### A survey of magnesium vacancies for a chosen defect formation energy

The question here is which of 10 magnesium vacancies has a defect formation energy of 5.97 eV, within 0.30 eV, with the defect formation energy calculated for one candidate at a time at the PBEsol level in VASP 6.6.1.

Earlier calculations provide the outward shift of the neighbours for every candidate, as summarised below.

| candidate | crystal structure | defect | mean outward shift of neighbours (Å) |
|---|---|---|---|
| CaMg14Mn | Amm2 | Mg vacancy (site 6 of 7), cell of 31 atoms | -0.03 |
| MgAl2S4 | Pnma | Mg vacancy, cell of 27 atoms | 0.04 |
| MgSnSb2 | R3m | Mg vacancy, cell of 27 atoms | -0.55 |
| Mg2AsBr | R3m | Mg vacancy (3-fold site), cell of 27 atoms | -0.43 |
| Mg5CdO6 | C2/m | Mg vacancy (site 2 of 3), cell of 23 atoms | 0.15 |
| MgZnCd2S4 | P3m1 | Mg vacancy, cell of 31 atoms | -0.02 |
| MgSiO3 | C2/m | Mg vacancy, cell of 29 atoms | 0.01 |
| KMgF3 | cubic perovskite | Mg vacancy, cell of 39 atoms | 0.08 |
| Mg4ZrTiO8 | C2/m | Mg vacancy (4-fold site), cell of 27 atoms | 0.15 |
| Mg5TeS4 | R-3m | Mg vacancy (site 3 of 3), cell of 29 atoms | 0.08 |

Earlier results for magnesium vacancies point to a common trend: where the outward shift of the neighbours is larger, the defect formation energy is mostly higher as well. This relation guided the choice of candidates.

Calculated first, the Mg vacancy in KMgF3 has a defect formation energy of 12.93 eV.

Because the last value is too high, the Mg vacancy in Mg2AsBr is chosen next for its smaller outward shift of the neighbours of -0.43 Å, yielding 3.11 eV.

Because the last value is too low, the Mg vacancy in MgZnCd2S4 is chosen next for its larger outward shift of the neighbours of -0.02 Å, yielding 5.69 eV.

The crystal thus satisfies the requirement, and the search concluded after three runs.